### Screening of films with (11-20) faces by ionisation energy

An ionisation energy of 4.83 eV, within 0.06 eV, was sought among 11 films with (11-20) faces by calculating one candidate at a time with r2SCAN in VASP. The geometries were taken from an earlier relaxation with PBE. The candidates are listed below together with their band gap, as determined in earlier calculations.

```
candidate           crystal structure             film  band gap (eV)
CaGa2As2(11-20)                  R-3m            8.1 Å            0.5
SnPb2SeS2(11-20)                 P3m1            6.4 Å            0.6
GaInSb2(11-20)                    R3m            9.1 Å            0.8
AlB2P3(11-20)                    P3m1            6.8 Å            1.0
Al2Ga2InAs5(11-20)                R3m            6.2 Å            0.6
MgZn2HgO4(11-20)                 P3m1            5.0 Å            1.5
AgSbTe2(11-20)                   R-3m            8.7 Å            0.4
HgCdSe2(11-20)                   P3m1            4.4 Å            2.0
Si2GeSn(11-20)                   P3m1  4.1 Å, H-capped            3.0
Al2CO(11-20)                    P-6m2            5.2 Å            2.1
Al2Ga2InSb5(11-20)                R3m            4.5 Å            1.4
```

In the search, use was made of the tendency, seen in earlier results for films with (11-20) faces, of a larger band gap to go mostly with a higher ionisation energy.

The search was begun with AlB2P3(11-20), for which 5.60 eV was obtained.

A crystal with a smaller band gap was needed after this high value, and CaGa2As2(11-20), at 0.5 eV, was calculated, giving 3.86 eV.

A straight line through the last two results places the target at a band gap of about 0.8 eV. Of the remaining candidates, GaInSb2(11-20) comes nearest (0.8 eV), and it gave 4.80 eV.

The search was accordingly concluded, this crystal being the one that was looked for.